For 11 crystals that contain bismuth, the aim is to find one with a minimum direct gap of 1.599 eV (tolerance 0.100 eV). The minimum direct gap was obtained one candidate at a time, using PBE0 in VASP 6.6.1. The crystal structures had been relaxed beforehand with PBE, a different method from the one used here. Values of mean atomic mass are known in advance for all candidates and are shown below.

| candidate | structure | mean atomic mass (u) |
|---|---|---|
| GaIn2BiO6 | R3 | 60.43 |
| KZrTiBiO6 | Cm | 48.32 |
| BiSbTe3 | Cc | 142.71 |
| Y4NbBi2SbO14 | C2/m | 55.10 |
| TaV2BiO10 | Pm | 46.56 |
| Cu2BiSbS4 | P2_1/m | 73.26 |
| BaMg2Bi2 | P-3m1 | 120.78 |
| BiSb | R3m | 165.37 |
| Al5BiSb4 | R3m | 83.09 |
| NaBiBr2F2 | P4mm | 71.63 |
| Li6BiP | P-6m2 | 35.20 |

The choice was guided by a trend seen in earlier results for crystals that contain bismuth: a higher mean atomic mass mostly comes with a smaller minimum direct gap.

A first calculation for Y4NbBi2SbO14 yields 3.920 eV.

The value is too high. A candidate with a higher mean atomic mass, BaMg2Bi2 at 120.78 u, was calculated next and yields 1.643 eV.

This is therefore the crystal that was being looked for, with the target of 1.599 eV met within tolerance.